**Finding the biaxial strain in the (0001) plane that gives Mn2SeS (R-3m) the wanted maximum zone-centre phonon frequency without LO shift**

At which biaxial strain in the (0001) plane does the maximum zone-centre phonon frequency without LO shift of Mn2SeS (R-3m) reach 232.44 cm⁻¹, within 1.00 cm⁻¹? We answered this with calculations using PBEsol in GPAW. Calculations are available only at 0, +1.5, +3 and +4.5 %, so the answer is limited to these settings.

The first run, at 0 %, gives 254.68 cm⁻¹. With the first run at an extreme setting giving too high a value, there was only one way to go, and +1.5 % was run next, giving 246.25 cm⁻¹. The last two runs, joined by a straight line, suggest roughly +4.0 %, and the nearest setting we could use, +4.5 %, yields 231.94 cm⁻¹. That is close enough to the target, 232.44 cm⁻¹, and the search stops here after three runs.